# Screening crystals that contain sulfur for a target band gap

Which of these 16 crystals that contain sulfur has a band gap of 2.111 eV, within 0.060 eV? We calculate the band gap one candidate at a time, using HSE06@PBE in GPAW 26.7.0. Before these calculations, the structures were relaxed with r2SCAN+rVV10. The table lists the known mean atomic mass of each candidate.

| candidate | mean atomic mass (u) |
|---|---|
| Ge2Sn2Se3S (Pm) | 81.5 |
| WMo3Te4Se3S (Pm) | 104.3 |
| SnPbSeS (Amm2) | 109.2 |
| W2TeSe2S (Pm) | 114.2 |
| Re2S4Cl5 (P1) | 61.6 |
| Ge2SeS (Pm) | 64.1 |
| MgSn5S6 (P4mm) | 67.5 |
| GeSnS3 (P2_1/c) | 57.5 |
| Ge2SeS (P1) | 64.1 |
| Mo4Te4Se3S (Pm) | 96.9 |
| Ge2SeS (Pmc2_1) | 64.1 |
| Pb2SeS (P4/nmm) | 131.4 |
| Ga2SeS (P-6m2) | 62.6 |
| W2MoS6 (P3m1) | 72.9 |
| PbS (Cmcm) | 119.6 |
| B2S3 (R-3c) | 23.6 |

The choice follows a trend seen in earlier results. For crystals that contain sulfur, those with a higher mean atomic mass mostly have a smaller band gap.

We start with SnPbSeS. Result: 1.001 eV. The value falls short. A crystal with a lower mean atomic mass should help. GeSnS3, at 57.5 u, gives 2.135 eV. This crystal fits the target 2.111 eV. The search ends here, after two runs.